The target was a band gap of 3.435 eV, within 0.200 eV. The candidates were 13 crystals that contain germanium. I calculated one at a time, with HSE06@PBE in GPAW 26.7.0. The structures were relaxed first, with r2SCAN. These calculations used them as they were.

Each candidate's mean atomic mass was already available:

| candidate | structure | mean atomic mass (u) |
|---|---|---|
| SiGeO4 | Fmmm | 27.5 |
| Cs3AuGe4 | Pmmn | 110.8 |
| HfGeO4 | Cmmm | 52.5 |
| SiGe | P3m1 | 50.4 |
| ZrGeSn2O8 | Cmm2 | 44.1 |
| MgGeAsP | P-4 | 50.7 |
| Ge4Te3Se | C2/m | 94.0 |
| Si8GeSn3 | C2 | 54.5 |
| MgGeAsP | I2_12_12_1 | 50.7 |
| Ca3GeS | Imma | 45.0 |
| Tl6SiGeF14 | Cmmm | 72.4 |
| CaGe2O5 | P-1 | 33.2 |
| Si3GeO8 | Fmm2 | 23.7 |

I chose by mean atomic mass. In earlier results for crystals that contain germanium, crystals with a higher mean atomic mass mostly have a smaller band gap.

The first run was for SiGeO4. It gave a band gap of 6.066 eV. That is too high, so I picked a crystal with a higher mean atomic mass: HfGeO4, at 52.5 u. It gave 3.438 eV. This one fits, so I stopped here.